# Screening of crystals of space group Amm2 for density

Among 13 crystals of space group Amm2, a crystal is sought whose density equals 6.409 g/cm³, within 0.300 g/cm³. Each candidate is calculated in turn with PBEsol in VASP 6.6.1. The table below gives the mean atomic mass of each candidate, which is available in advance.

```
candidate,mean atomic mass (u)
KScHf2O6,53.70
Fe4CoNiPt2,91.40
Mn2FeCo3P3,48.38
GaIn3Sb4,112.65
TaPb2AsO6,76.63
TiTaNb2Ru4,102.36
Ga4PN3,43.99
Hf3Ti5N4,69.24
AlInB2P4,35.91
ZnHg3Se4,122.88
PdPtGe,124.71
ZnCoCu4Pb2Se8,89.04
CaCdPtSn,116.57
```

Guided by earlier results for crystals of space group Amm2, in which a higher mean atomic mass mostly came with a higher density, the search picks its candidates accordingly.

The first candidate is PdPtGe, with a calculated density of 13.803 g/cm³. The value is above the target. Moving to a lower mean atomic mass, the search turns to Ga4PN3 (43.99 u), which gives 5.456 g/cm³. From a straight line through the two latest points, a mean atomic mass of about 53.21 u is expected to meet the target. Next comes KScHf2O6, whose mean atomic mass of 53.70 u is the closest available, with a result of 6.585 g/cm³. The result matches the target of 6.409 g/cm³ within the tolerance, so this is the crystal that was looked for.